# Dependence of the mean nearest-neighbour distance of Al2AsN (Cm) on biaxial strain in the (010) plane

The aim is to find the biaxial strain in the (010) plane for which Al2AsN (Cm) has a mean nearest-neighbour distance of 2.0546 Å, to within 0.0010 Å. Calculations with r2SCAN, carried out in VASP 6.6.1, serve this purpose. Calculations can be performed only at the following settings: -1, -0.5, 0, +0.5 and +1 %.

The search begins at 0 %, where the result is 2.0501 Å.
The result so far is too low. The relation that stretching a crystal usually moves its atoms apart determines the side on which the search continues, and the calculation at +1 % yields 2.0602 Å.
Drawing a straight line through the two most recent runs gives an estimate of about +0.45 %. Of the available settings, +0.5 % lies nearest, and the run there gives 2.0551 Å.
The target is thereby reached within the tolerance, and the search closes after three runs.